Here we search among crystals. There are 11 point defects in crystals that contain zirconium to choose from. We want a maximum gap near the Fermi level of 0.810 eV (within 0.010 eV). Each calculation uses VASP with rev-vdW-DF2 and covers one candidate.

Each candidate's change in volume per atom is known from earlier calculations. The table lists them.

```json
[
  {"candidate": "ZrSnSeS3", "crystal structure": "P3m1", "defect": "I-doped, cell of 24 atoms", "change in volume (%)": 1.510},
  {"candidate": "ZrHf3Se8", "crystal structure": "P2/m", "defect": "S-doped, cell of 24 atoms", "change in volume (%)": -0.663},
  {"candidate": "ZrHfS4", "crystal structure": "C2/m", "defect": "25% Bi", "change in volume (%)": 2.050},
  {"candidate": "ZrSe2", "crystal structure": "CdI2 type", "defect": "Mg-doped, cell of 27 atoms", "change in volume (%)": -1.321},
  {"candidate": "ZrSnSe3S", "crystal structure": "P3m1", "defect": "Al-doped, cell of 24 atoms", "change in volume (%)": -2.121},
  {"candidate": "ZrSnSe2S2", "crystal structure": "P3m1", "defect": "12.5% Cl", "change in volume (%)": -0.276},
  {"candidate": "ZrHf4S10", "crystal structure": "C2/m", "defect": "5% As", "change in volume (%)": -0.577},
  {"candidate": "ZrHfSe4", "crystal structure": "P-3m1", "defect": "6.25% Br, +1.5% biaxial strain in the (0001) plane", "change in volume (%)": 0.461},
  {"candidate": "Zr2HfS6", "crystal structure": "P-3m1", "defect": "Ti-doped, cell of 36 atoms", "change in volume (%)": -1.179},
  {"candidate": "Zr2Se3S", "crystal structure": "P3m1", "defect": "Br-doped, cell of 24 atoms", "change in volume (%)": -0.114},
  {"candidate": "ZrHf3Se5S3", "crystal structure": "Cm", "defect": "I-doped, cell of 24 atoms", "change in volume (%)": 1.528}
]
```

We can use a trend seen in point defects in crystals that contain zirconium. Those with a larger change in volume per atom mostly have a larger maximum gap near the Fermi level.

Candidate one is I-doped ZrSnSeS3, with a result of 0.476 eV. With the result below the target, the search moved to ZrHfS4 with 25% Bi, whose change in volume per atom is larger at 2.050 %, and obtained 0.814 eV. This crystal is the one we were looking for.